The aim is a crystal among 13 crystals of space group R-3m whose minimum direct gap is 3.54 eV, within 0.10 eV. The minimum direct gap is obtained with r2SCAN in Quantum ESPRESSO 7.5 for one candidate after another. Structures used here come from an earlier relaxation with PBE.

The candidates and their known mean atomic masses are:

| candidate | mean atomic mass (u) |
|---|---|
| B6P | 14 |
| LiCoO2 | 24 |
| Mn2PI | 67 |
| Rb2O | 62 |
| La4HfTi3O14 | 50 |
| Mn2PCl | 44 |
| Cs2Rb2PCl | 84 |
| Cs2Rb2PI | 99 |
| KYS2 | 48 |
| NaCoO2 | 28 |
| K4ZnP2 | 41 |
| BaMgC2O6 | 28 |
| Cs2O | 94 |

Earlier data on crystals of space group R-3m show that the minimum direct gap is mostly smaller where the mean atomic mass is higher. This holds for crystals of space group R-3m and directs the search.

BaMgC2O6 comes first and gives a minimum direct gap of 4.79 eV.

With the value too high, the next candidate is La4HfTi3O14, with a higher mean atomic mass (50 u). It yields 3.50 eV.

The search ends with this crystal, which meets the target of 3.54 eV after two runs.